On the biaxial strain in the (0001) plane at which Si4SnC5 (R3m) attains a set volume per atom

For Si4SnC5 (R3m), the biaxial strain in the (0001) plane is varied until the volume per atom equals 11.63 Å³ within 0.02 Å³. All runs use SevenNet-l3i5 in SevenNet 0.13.0. Only the settings -1, -0.5, 0, +0.5 and +1 % can be used for runs.

At 0 %, the first result is 11.58 Å³. The value so far is too low. Since stretching a crystal usually gives it more volume, +1 % was run next. It gave 11.76 Å³. The last two runs, joined by a straight line, point to about +0.28 %. At +0.5 %, the nearest available, 11.67 Å³ is obtained. A target of 11.63 Å³ falls between the results of the adjacent settings 0 % and +0.5 %. Both miss the tolerance. The best available is +0.5 %, at 11.67 Å³. The target is reached at about +0.28 % on a straight line between the two results.